The task: find the biaxial strain in the (001) plane at which the band gap of HgI2 (P4_2/nmc) comes to 1.10 eV, within 0.01 eV. The runs use PBE+D3(BJ) in Quantum ESPRESSO. The choice of settings is fixed. Calculations can be done at -2.4, -1.2, 0, +1.2 and +2.4 %, and at no other values.

We start at 0 %. The result is 1.06 eV. That is too low. One run does not show which way to go. So a second run follows at −1.2 %. It gives 1.08 eV. The linear estimate from the last two runs is −2.4 %. Nearest to that is −2.4 %, which gives 1.10 eV. Close enough. The target of 1.10 eV is reached, and the search ends after three runs.